Among 11 crystals of space group R-3c, which one has a formation energy of -2.1395 eV/atom, to within 0.1000 eV/atom? Each candidate is calculated in turn with PW91, using SIESTA. For each candidate the mean nearest-neighbour distance is known from earlier work, and the values are shown below.

```
candidate,mean nearest-neighbour distance (Å)
LaScO3,2.158
Ni3B,1.931
Ni3C,1.887
AlInO3,1.968
AlGaO3,1.870
TaAgO3,2.096
YAlO3,1.979
LaLuO3,2.241
TaCuO3,2.015
Sr3LiSbO6,2.195
Sr3LiNbO6,2.172
```

In earlier results for crystals of space group R-3c, crystals with a larger mean nearest-neighbour distance have usually had a lower formation energy. The search makes use of this trend. The first candidate is Ni3B, whose formation energy comes out at -0.1181 eV/atom. The result is above the target, so we move to a crystal with a larger mean nearest-neighbour distance. We choose LaScO3 (2.158 Å), which gives -3.6249 eV/atom. A linear estimate from the last two results suggests a mean nearest-neighbour distance of about 2.062 Å. Among those left, TaAgO3 is nearest, with 2.096 Å. Its result is -2.1748 eV/atom. As this falls within the tolerance, the search ends with this crystal, after three runs in total.